# Screening crystals that contain silicon for a target Debye temperature

Target: a Debye temperature of 203.65 K within 30.00 K, among 10 crystals that contain silicon. Each candidate is calculated in turn with PBE in CP2K 2026.2. Earlier calculations give the mean nearest-neighbour distance of each candidate:

```
candidate          mean nearest-neighbour distance (Å)
SiGe9 (R3m)                                     2.4790
TiSiO4 (Pmc2_1)                                 1.6908
SrLi2Si2 (I4/mmm)                               2.6691
SiSn2Pb (R3m)                                   2.7278
Si6GeSn5 (P31m)                                 2.5498
SiGe2Pb (R3m)                                   2.5196
SiO2 (rutile)                                   1.7745
MoSi2 (P6_222)                                  2.5685
TiSiO4 (Cmmm)                                   1.8411
HfSiC2 (P-4m2)                                  1.9978
```

The search is guided by earlier results for crystals that contain silicon: where the mean nearest-neighbour distance is larger, the Debye temperature is mostly lower.

Starting with SiO2: Debye temperature 1132.46 K. Above the target, so a larger mean nearest-neighbour distance is tried next. SiSn2Pb, at 2.7278 Å, gives 191.80 K. Match found after two runs: this crystal meets 203.65 K within tolerance.